# Finding the pressure that gives Al2GaBN4 (P-6m2) its wanted volume per atom

The aim is to find the pressure at which Al2GaBN4 (P-6m2) attains a volume per atom of 11.109 Å³, to within 0.050 Å³. Calculations with PBE+D3(BJ) in Quantum ESPRESSO provide the answer. Only the settings 0, 1, 2, 3 and 4 GPa enter the calculations, so the answer must come from among them.

At 0 GPa, the first calculation yields 12.002 Å³.

The current result is too high, and pressure lowers the volume per atom. The next run therefore uses 2 GPa and yields 11.359 Å³.

A straight line through the last two runs reaches the target at about 2.8 GPa. The nearest available setting is 3 GPa, and it gives 11.130 Å³.

With this result inside the tolerance, the search concludes.